Locating a target effective hole mass within crystals of four elements

The question is which of 13 crystals of four elements has an effective hole mass equal to 0.29 mₑ to within 0.03 mₑ. Candidates are calculated one after another with PBE+D3(BJ), using VASP 6.6.1.

Table: band gap of each candidate, taken from earlier calculations.

```
candidate	band gap (eV)
In4Te2SeS (Cm)	0.336
ZrHfSe2S2 (Cm)	0.449
ZrHf3Se3S5 (Pm)	0.446
Bi4S4Br3Cl (Pm)	1.865
ZrSn2Se2S4 (P3m1)	0.505
Bi4Br3ClO4 (I4mm)	2.244
Mg2PbIBr5 (Pm)	2.761
CuSbP2Se6 (C2)	0.676
Bi4TeSeS4 (Cm)	0.434
BiSbSe2I2 (Pmn2_1)	1.347
Ga3InSeS3 (P3m1)	1.109
In6Te4SeS (Cm)	0.407
Mg2GeSnN4 (Pc)	1.759
```

The choice is guided by earlier results for crystals of four elements: in these, the effective hole mass is mostly larger where the band gap is larger. For Mg2GeSnN4, the first crystal calculated, the effective hole mass comes out as 0.52 mₑ. The value is too high. BiSbSe2I2, with its smaller band gap of 1.347 eV, is calculated next and yields 0.70 mₑ. The value for BiSbSe2I2 deviates from the trend expected from its band gap. Factors other than band gap evidently contribute. The search goes on. Since the value exceeds the target, the search moves to a smaller band gap. ZrSn2Se2S4, at 0.505 eV, gives 0.36 mₑ. Since the value exceeds the target, the search moves to a smaller band gap. In6Te4SeS, at 0.407 eV, gives 0.25 mₑ. Below target. Selecting a larger band gap: ZrHf3Se3S5, band gap 0.446 eV, result 0.29 mₑ. This crystal is the one sought, and the search ends.